Screening of crystals of space group Pmmm for maximum atomic spin moment

The task is to identify which of 10 crystals of space group Pmmm has a maximum atomic spin moment of 3.65 μB, within 0.10 μB. The maximum atomic spin moment is calculated for one candidate at a time with PBEsol in VASP 6.6.1. Earlier calculations provide the mean nearest-neighbour distance for each candidate. These values are given in the following table.

```
candidate    mean nearest-neighbour distance (Å)
ZrCo7Si8                                  2.3563
HfV2WO8                                   1.9619
SrCaZrCrO6                                2.0890
MnFeAu2                                   2.6940
Co4PdPt3                                  2.6176
Fe3CoNi8                                  2.4494
HfTi2VO8                                  1.9537
Hf2TiNbO8                                 2.0220
TiV3O8                                    1.9135
MnFe2Co4Ni5                               2.4495
```

Within crystals of space group Pmmm, earlier results show a larger maximum atomic spin moment for most of those with a larger mean nearest-neighbour distance. This serves as a guide in choosing among the candidates.

Starting with TiV3O8, the calculation yields a maximum atomic spin moment of 1.05 μB. Since the result falls short of the target, the next candidate should have a larger mean nearest-neighbour distance. This is Co4PdPt3 (2.6176 Å), which gives 1.83 μB. To raise the result, the next crystal has a larger mean nearest-neighbour distance: MnFeAu2, at 2.6940 Å. Its calculation gives 3.70 μB. The crystal sought has thus been found after three runs.